We look for the thickness of a film with (110) faces at which the band gap of MgSiN2 (I-42d) equals 2.44 eV, allowing a tolerance of 0.03 eV. The answer comes from calculations with PBE in Quantum ESPRESSO. Keep in mind that runs exist only for 4.9, 6.5, 8.2 and 9.8 Å, so the answer must be one of these settings.

Run one is made at 6.5 Å. It gives 2.29 eV.

Since the result is too low and a single run gives no direction, the next calculation is at 4.9 Å. The result is 1.95 eV.

That moved away from the target. We therefore turn to the other side and try 8.2 Å, obtaining 2.46 eV.

This is close enough to 2.44 eV to stop, after three runs in total.